Search log for HfTiSi2 (Pmc2_1): which biaxial strain in the (001) plane gives a mean nearest-neighbour distance of 2.5015 Å, with a tolerance of 0.0030 Å? Each point is an LDA calculation in VASP. Runs can be done at 0, +1.5, +3 and +4.5 % only.

At +3 %, the first calculation returns 2.5461 Å. Current result is too high, and stretching a crystal usually moves its atoms apart. That points to +1.5 %, which comes out at 2.5222 Å. Fitting a straight line to the last pair of runs points to about +0.2 %. At 0 %, the nearest setting on offer, the result is 2.4994 Å. This meets the tolerance. Search finished.